For YNbO4 (Cmmm), the lattice parameter b depends on pressure. The aim is a value of 7.04 Å, within 0.01 Å. The calculations are done with r2SCAN in VASP 6.6.1. The settings at which a calculation may be performed are restricted to 0, 3, 6 and 12 GPa.

At 12 GPa, the first run yields 6.93 Å.

So far the result was too low. It is known that pressure usually shortens the lattice parameters. That pointed to 3 GPa as the next setting. The run gave 7.06 Å.

One result is above the target, the other below. They come from 3 GPa and 12 GPa. The next run is at 6 GPa, and it yields 7.01 Å.

The search ends without a match. 3 GPa and 6 GPa are neighbouring settings. Their results bracket 7.04 Å. Both miss the tolerance. 3 GPa comes closest, with 7.06 Å. Linear interpolation puts the target at about 4.2 GPa.